Search among crystals with the zinc-blende structure for a given lattice parameter a

12 crystals with the zinc-blende structure. Looking for a lattice parameter a of 5.6484 Å (within 0.0700 Å). One calculation per candidate, rSCAN in GPAW.

Known mean atomic mass for each candidate:

| candidate | mean atomic mass (u) |
|---|---|
| NiO | 37.3 |
| HfC | 95.3 |
| SiSn | 73.4 |
| TiC | 29.9 |
| CdS | 72.2 |
| CuCl | 49.5 |
| AlN | 20.5 |
| BAs | 42.9 |
| AlAs | 51.0 |
| CdSe | 95.7 |
| BP | 20.9 |
| HgTe | 164.1 |

For crystals with the zinc-blende structure, a higher mean atomic mass mostly goes with a larger lattice parameter a. That is from earlier results. We use it to pick the next candidate.

Started with HgTe. Got 6.5853 Å. Too high. Next comes CdSe, whose mean atomic mass is lower at 95.7 u. Its result is 6.1227 Å. Linear estimate: mean atomic mass near 25.6 u. Nearest remaining candidate is TiC, at 29.9 u. Got 4.7112 Å. Linear estimate for mean atomic mass: 73.6 u. SiSn is closest among those left, with 73.4 u. Value 6.0095 Å. From the last two results, a straight line points to a mean atomic mass of about 61.3 u. Ran AlAs (51.0 u): 5.6785 Å. This crystal is the one we wanted. Search done after five runs.